## Searching crystals that contain lead for a chosen maximum zone-centre phonon frequency without LO shift

We ask which of 16 crystals that contain lead has a maximum zone-centre phonon frequency without LO shift of 312.31 cm⁻¹, within 30.00 cm⁻¹. The maximum zone-centre phonon frequency without LO shift is calculated with PBE in VASP, one candidate at a time. Each candidate's volume per atom is known from earlier calculations. These values are shown below.

```
candidate         structure  volume per atom (Å³)
Ba3PbF8               Pm-3m                19.643
La2TiPbO6               R-3                15.389
LiPbBO4                 I-4                12.163
PbCO3                   R3m                13.945
GePbSe4                Cmmm                28.460
SnPbTe2                Pmm2                34.499
SnPbSeS                 R3m                27.574
Pb3SbN                Pm-3m                26.724
PbC3                  P-4m2                12.292
ZrTiPb2O6                Cm                14.197
PbBrCl               P4/nmm                31.718
GePbS4                 Cmmm                23.884
Pb2TeSe              P4/mmm                32.902
TaPbO3     cubic perovskite                13.641
SrTi2PbO6             Fm-3m                12.377
MgZnPbN2               P2/c                14.589
```

The choice of candidates is guided by earlier results for crystals that contain lead, in which a larger volume per atom usually came with a lower maximum zone-centre phonon frequency without LO shift.

The search starts with Pb2TeSe, whose maximum zone-centre phonon frequency without LO shift is found to be 76.77 cm⁻¹. As the value is too low, the next candidate should have a smaller volume per atom. For SnPbSeS, with 27.574 Å³, the calculation gives 181.83 cm⁻¹. Drawing a straight line through the two most recent results, the target corresponds to a volume per atom of roughly 20.957 Å³. Of the candidates left, Ba3PbF8 (19.643 Å³) is nearest, and its result is 311.22 cm⁻¹. At 311.22 cm⁻¹, Ba3PbF8 satisfies the target, so the search stops here.